CdCu2GeSe4 (I-42m): adjusting biaxial strain in the (110) plane to reach a set volume per atom

This search aimed to find the biaxial strain in the (110) plane that brings the volume per atom of CdCu2GeSe4 (I-42m) to 22.970 Å³, within 0.040 Å³. All runs used r2SCAN in GPAW 26.7.0. Runs were only possible at -1.5, -0.75, 0, +0.75 and +1.5 %.

At 0 %, the first calculation gave 23.151 Å³.

Because stretching a crystal usually gives it more volume and the last result was too high, the next setting followed directly: -0.75 %. Its run gave 22.950 Å³. This was within the tolerance, so the search ended after two runs.